### Density of Si2Ge3SnN8 (Pm) as a function of biaxial strain in the (001) plane

Which biaxial strain in the (001) plane brings the density of Si2Ge3SnN8 (Pm) to 4.92 g/cm³? We accept results within 0.01 g/cm³. Each run is done with Quantum ESPRESSO 7.5 at the LDA level. Runs are only possible at 0, +0.5, +1 and +1.5 %.

At +0.5 %, the first calculation gives 4.95 g/cm³. The last result is too high. The relevant physics is that stretching a crystal usually lowers its density. +1.5 % lies on the side this suggests. Its result is 4.89 g/cm³. A linear estimate from the last two points puts the target near +1.00 %. We run +1 %, the closest setting. It gives 4.92 g/cm³. That is within the tolerance of the target. The search ends here.